Search among crystals of space group Cm for a specified value of the formation energy

A formation energy of −0.9905 eV/atom, within 0.0300 eV/atom, is sought among 13 crystals of space group Cm. For this purpose, the candidates are calculated individually with the unnamed plane-wave code at the PBE+D3(BJ) level.

Values of mean nearest-neighbour distance from earlier calculations are given below for all candidates.

```
candidate	mean nearest-neighbour distance (Å)
Zr2CdHgP3Cl3	2.572
Al8Se7S	2.426
Be2IBr3	2.226
VMo3SeS7	2.383
VWMo2S6O2	2.203
ZrTaTe2Se2	2.693
TaSn2Se3S3	2.566
ReMoSe2S2	2.426
ScBN2	1.703
W2MoS6	2.403
In2Bi2As3Br3	2.748
NbWTe4	2.732
In6TeSe2S3	2.617
```

The choice of the next candidate was guided by earlier results for crystals of space group Cm, according to which the formation energy mostly rises with the mean nearest-neighbour distance.

1. A first calculation is performed for ZrTaTe2Se2 and yields a formation energy of −0.7910 eV/atom.
2. This result is too high, so a crystal with a smaller mean nearest-neighbour distance is taken next: ReMoSe2S2, with a mean nearest-neighbour distance of 2.426 Å. It gives −0.5656 eV/atom.
3. For ReMoSe2S2, the deviation from the target increased rather than decreased, indicating that the mean nearest-neighbour distance does not fully account for the result. The search proceeds nonetheless. Since the value is too high, the search moves to a smaller mean nearest-neighbour distance. For VWMo2S6O2, with 2.203 Å, −1.1906 eV/atom is obtained.
4. Assuming a linear relation between the last two points, the target corresponds to a mean nearest-neighbour distance of roughly 2.274 Å. Among the candidates left, Be2IBr3 is closest at 2.226 Å, and it yields −1.0791 eV/atom.
5. As the value falls short of the target, a candidate with a larger mean nearest-neighbour distance is chosen, namely VMo3SeS7 (2.383 Å), which yields −0.9638 eV/atom.

This crystal is thus the one sought, and no further candidates were calculated. In total, five runs were made.